Sought: a crystal among 14 point defects in crystals that contain aluminium whose change in volume per atom is 1.08 %, within 0.20 %. The change in volume per atom is obtained with GFN1-xTB in tblite 0.8.0, for one candidate at a time.

Listed below, for each candidate, is the distance to the site's neighbours as obtained in earlier calculations.

```
candidate,crystal structure,defect,mean distance to neighbours (Å)
Al5As3P2,R3m,"Zn-doped, cell of 30 atoms",2.538
AlGa5As6,Pm,"Hg-doped, cell of 24 atoms",2.664
AlGa3O6,Cm,11.1% Sn,2.203
Al2Ga3As5,R3m,20% Sn,2.676
Al2AsP,R3m,"Sn-doped, cell of 28 atoms",2.677
Al3As2P,Imm2,"Cd-doped, cell of 30 atoms",2.686
Al4AsP3,Pm,25% Zn,2.553
Al2GaInP4,R3m,"Pb-doped, cell of 32 atoms",2.657
AlGa3As3P,Cm,16.7% Ge,2.640
Al3Ga3As5P,P3m1,"Te-doped, cell of 48 atoms",2.730
Al4SbAs2P,P-42m,"N-doped, cell of 64 atoms",2.024
Al5B2P7,Imm2,"In-doped, cell of 28 atoms",2.573
AlGa2InP4,P-42m,"Ge-doped, cell of 32 atoms",2.413
GaAlP2,Cm,12.5% Zn,2.523
```

For point defects in crystals that contain aluminium, earlier results indicate that the distance to the site's neighbours and the change in volume per atom mostly rise together. Candidates were therefore chosen on this basis.

The first candidate is Al2Ga3As5 with 20% Sn, and its change in volume per atom comes out as 4.78 %.

A crystal with a smaller distance to the site's neighbours is required, as the last value is too high. AlGa3O6 with 11.1% Sn, whose distance to the site's neighbours is 2.203 Å, yields 1.17 %.

The target of 1.08 % is met by AlGa3O6 with 11.1% Sn, with 1.17 %.